### Search among films with (11-20) faces for a specified surface energy

For 12 films with (11-20) faces, the surface energy is computed one by one with PET-MAD-S 1.6 using UPET 0.3.1, until a value of 2.90 J/m² within 0.10 J/m² is found.

For each candidate, the mean nearest-neighbour distance from earlier calculations is given in the table below.

```json
[
  {"candidate": "Na3YCl6(11-20)", "crystal structure": "R-3", "film": "10.5 Å", "mean nearest-neighbour distance (Å)": 2.631},
  {"candidate": "Cd3HgTe3Se(11-20)", "crystal structure": "R3m", "film": "11.3 Å", "mean nearest-neighbour distance (Å)": 2.740},
  {"candidate": "GaInBi2(11-20)", "crystal structure": "R-3m", "film": "4.3 Å", "mean nearest-neighbour distance (Å)": 2.824},
  {"candidate": "LiGaS2(11-20)", "crystal structure": "P3m1", "film": "7.6 Å", "mean nearest-neighbour distance (Å)": 2.228},
  {"candidate": "InAuPdSn(11-20)", "crystal structure": "P3m1", "film": "6.3 Å", "mean nearest-neighbour distance (Å)": 2.693},
  {"candidate": "AlIn2Sb2As(11-20)", "crystal structure": "P3m1", "film": "4.4 Å", "mean nearest-neighbour distance (Å)": 2.609},
  {"candidate": "GaAlP2(11-20)", "crystal structure": "R3m", "film": "7.7 Å", "mean nearest-neighbour distance (Å)": 2.330},
  {"candidate": "GaAlSb2(11-20)", "crystal structure": "R3m", "film": "4.3 Å", "mean nearest-neighbour distance (Å)": 2.612},
  {"candidate": "WMoC(11-20)", "crystal structure": "P3m1", "film": "7.6 Å", "mean nearest-neighbour distance (Å)": 2.067},
  {"candidate": "NbSi3C4(11-20)", "crystal structure": "R3m", "film": "4.7 Å", "mean nearest-neighbour distance (Å)": 1.845},
  {"candidate": "CdPbSeS(11-20)", "crystal structure": "R3m", "film": "4.2 Å", "mean nearest-neighbour distance (Å)": 2.535},
  {"candidate": "SiC(11-20)", "crystal structure": "P3m1", "film": "9.3 Å", "mean nearest-neighbour distance (Å)": 1.733}
]
```

The choice is guided by earlier results for films with (11-20) faces, in which the surface energy is mostly lower where the mean nearest-neighbour distance is larger. Starting with Na3YCl6(11-20), the result is 0.32 J/m². The value falls short of the target. Next, NbSi3C4(11-20) is chosen for its smaller mean nearest-neighbour distance (1.845 Å), and 2.52 J/m² is obtained. Too low a value calls for a smaller mean nearest-neighbour distance, and SiC(11-20), with 1.733 Å, is calculated next, yielding 2.88 J/m². For SiC(11-20), 2.88 J/m² is found, which satisfies the target. In all, three runs were required.